We look for the pressure that brings the entropy at 298 K of PbSe (rock salt) to 47.22 J/(K·mol of atoms), to within 0.20 J/(K·mol of atoms), calculating with PBEsol in Quantum ESPRESSO. Calculations were possible only at 0, 2, 4 and 6 GPa.

Starting with 0 GPa, we get 50.23 J/(K·mol of atoms). With the first run at an extreme setting and its value too high, every remaining setting lies on one side of it. Of these, we take 2 GPa next, and it gives 48.61 J/(K·mol of atoms). The straight line through the last two points meets the target at roughly 3.7 GPa. At 4 GPa, the closest available setting, the result is 47.25 J/(K·mol of atoms). With this result inside the tolerance, we can stop the search.